### Protocol: setting the volume per atom of Zr3Hf3N4O6 (Cm) through the strain along [010] under uniaxial stress

The aim of this experiment is to find the strain along [010] under uniaxial stress at which Zr3Hf3N4O6 (Cm) has a volume per atom of 14.345 Å³, with a tolerance of 0.010 Å³. The runs use PBE in VASP. We can perform runs at 0, +1, +2 and +3 %, but at no other settings.

Starting at 0 %, the result is 14.264 Å³.

The present result is too low, and stretching a crystal usually gives it more volume. This points to +1 % as the next setting. There the value comes out at 14.316 Å³.

A linear estimate from the last two points puts the target near +1.6 %, so the run is made at +2 %, the closest setting available, and gives 14.372 Å³.

The target of 14.345 Å³ lies between the results for +1 % and +2 %, which are neighbouring settings, but neither result is within the tolerance. The closest is +2 %, with 14.372 Å³. A straight line between the two results reaches the target at about +1.5 %.